At which pressure does RbPbCl3 (cubic perovskite) reach a band gap of 1.89 eV, within 0.02 eV? revPBE calculations in ABINIT answer this. Structures: relaxed with r2SCAN before these calculations. Runs are possible only at 0, 0.5, 1 and 2 GPa.

The run at 0 GPa comes out at 2.20 eV. With the extreme setting the value is too high, which leaves settings on one side only. 1 GPa comes next and gives 2.04 eV. A linear estimate puts the target at about 1.94 GPa, so 2 GPa is next and gives 1.89 eV. This matches 1.89 eV within the tolerance. The search ends after three runs.

The table lists every run above in order of execution.

\begin{tabular}{lr}
\hline
pressure (GPa) & band gap (eV) \\
\hline
0 & 2.20 \\
1 & 2.04 \\
2 & 1.89 \\
\hline
\end{tabular}